Target ionisation energy: 7.663 eV, within 0.100 eV. Candidates: 13 single layers that contain bromine. Calculated one by one, HSE06@PBE, GPAW 26.7.0. Crystal structures: relaxed with PBEsol first. The values here were calculated on those. Known from earlier runs: the band gap of each candidate. See the table.

| candidate | band gap (eV) |
|---|---|
| In2PBr | 0.5 |
| Mg2PbBr6 | 4.2 |
| InBr | 2.9 |
| GeBr2 | 3.1 |
| ZnSnI2Br4 | 2.5 |
| HgPbBr4 | 2.9 |
| Al2PBr | 1.0 |
| ZnSnBr6 | 3.2 |
| In4Br3Cl | 2.8 |
| ZnGeBr6 | 2.6 |
| Sb2BrClO2 | 2.8 |
| ZnBr2 | 4.7 |
| BiBr3 | 3.8 |

Among single layers that contain bromine, earlier results link a larger band gap to a higher ionisation energy in most cases. The choice follows this.

First candidate: Al2PBr. Ionisation energy: 5.147 eV.

Too low a result points to a larger band gap, and BiBr3, at 3.8 eV, is calculated next, yielding 7.697 eV.

This is the one. We stop here.